The search for a given minimum direct gap among crystals that contain tin

The aim is to identify which of 11 crystals that contain tin has a minimum direct gap of 0.971 eV, to within 0.070 eV. The minimum direct gap is calculated with HSE06 in VASP 6.6.1, one candidate at a time. Prior to these calculations, the crystal structures were relaxed with r2SCAN+rVV10.

The mean atomic mass of each candidate is already known and is listed in the following table.

| candidate | structure | mean atomic mass (u) |
|---|---|---|
| TiSn2Se3S3 | Cm | 69 |
| SnO | wurtzite | 67 |
| SnPbTeSe | Pm | 133 |
| Sn8TeSe7 | Cm | 102 |
| GeSnSe4 | P-3m1 | 85 |
| GeSnS4 | P-3m1 | 53 |
| GeSn2Se3S3 | Cm | 71 |
| MgSn3O4 | Amm2 | 56 |
| Sn2TeSe | P2_1/m | 111 |
| SnO | Pmn2_1 | 67 |
| Sn3TeSe5 | R3 | 98 |

In selecting candidates, use is made of the observation, based on earlier results for crystals that contain tin, that a higher mean atomic mass is mostly associated with a smaller minimum direct gap. The search begins with GeSnS4, for which the calculation gives 1.905 eV. This value is too high, so a crystal with a higher mean atomic mass is considered next: GeSnSe4, whose mean atomic mass is 85 u. It gives 1.038 eV. This crystal is therefore the one that was sought, and the search ends after two runs.